To find a crystal among 9 crystals of three elements with a minimum direct gap of 2.05 eV to within 0.20 eV, sequential mBJ calculations were carried out in VASP 6.6.1. All calculations used structures previously relaxed with PBE.

The mean atomic mass, already known for every candidate, is listed in the following table.

```json
[
  {"candidate": "ZnCd2Te3", "structure": "I-4m2", "mean atomic mass (u)": 112.17},
  {"candidate": "Ag2CO3", "structure": "C2/m", "mean atomic mass (u)": 45.96},
  {"candidate": "NaBeAs", "structure": "half-Heusler", "mean atomic mass (u)": 35.64},
  {"candidate": "AlB5N6", "structure": "R3", "mean atomic mass (u)": 13.76},
  {"candidate": "Zr3HfO8", "structure": "Amm2", "mean atomic mass (u)": 48.35},
  {"candidate": "SrCu2O2", "structure": "I4_1/amd", "mean atomic mass (u)": 49.34},
  {"candidate": "Ti3SiO8", "structure": "C2/m", "mean atomic mass (u)": 24.97},
  {"candidate": "Si3GeO8", "structure": "P-4", "mean atomic mass (u)": 23.74},
  {"candidate": "Zr3HfO8", "structure": "Pmm2", "mean atomic mass (u)": 48.35}
]
```

Among crystals of three elements, a higher mean atomic mass had mostly gone with a smaller minimum direct gap in earlier results, and this was used to select the next candidate.

We began with Zr3HfO8 (Amm2), which gave 5.16 eV.

Since the value exceeded the target, the next candidate was chosen with a higher mean atomic mass. The calculation for ZnCd2Te3 (112.17 u) yielded 1.81 eV.

The value lay below the target, and the search moved to a lower mean atomic mass. The candidate SrCu2O2, with a mean atomic mass of 49.34 u, gave 2.06 eV.

The search among crystals ended here, as this candidate matched the target within the tolerance.